Sought: the strain along [001] under uniaxial stress at which AlAs (zinc blende) has a volume per atom of 23.82 Å³, within 0.02 Å³. Calculations with PBE in Quantum ESPRESSO. Runs are possible only at 0, +1.5, +3 and +4.5 %.

Run 1 at 0 %: 23.56 Å³.

+1.5 % comes next, because the value is too low and stretching a crystal usually gives it more volume. It yields 23.69 Å³.

The last two runs, joined by a straight line, put the target near +3.0 %. At +3 %, the closest setting available: 23.83 Å³.

That matches 23.82 Å³ within tolerance, and the search stops here, after three runs.